This search determines which of 8 crystals of space group Fm-3m reaches a refractive index of 2.30 within 0.03. The refractive index is obtained with LDA in VASP 6.6.1, for one candidate per run. Values of minimum direct gap for all candidates are available from earlier calculations and are given in the table.

\begin{tabular}{lr}
\hline
candidate & minimum direct gap (eV) \\
\hline
Rb2TeCl6 & 2.54 \\
Cs2KYF6 & 6.83 \\
SrTi2PbO6 & 1.91 \\
SrHf2PbO6 & 3.24 \\
Ba2ScTaO6 & 3.07 \\
Cs2YAgF6 & 3.28 \\
SrZr2PbO6 & 3.12 \\
Cs2LiYF6 & 7.75 \\
\hline
\end{tabular}

Selection rule, valid for crystals of space group Fm-3m: a larger minimum direct gap mostly indicates a lower refractive index, according to earlier results.

Candidate 1: SrZr2PbO6. Calculated refractive index: 2.40. Since the value exceeds the target, the search moves to a larger minimum direct gap. Cs2YAgF6, at 3.28 eV, gives 1.63. To raise the result, SrHf2PbO6 is chosen, whose minimum direct gap is smaller (3.24 eV). Its value is 2.36. Search terminated without result. From the results so far and the search rule, the sought crystal should have a minimum direct gap between 3.24 eV and 3.28 eV. None of the untried candidates falls in this interval. Closest value obtained: 2.36, for SrHf2PbO6.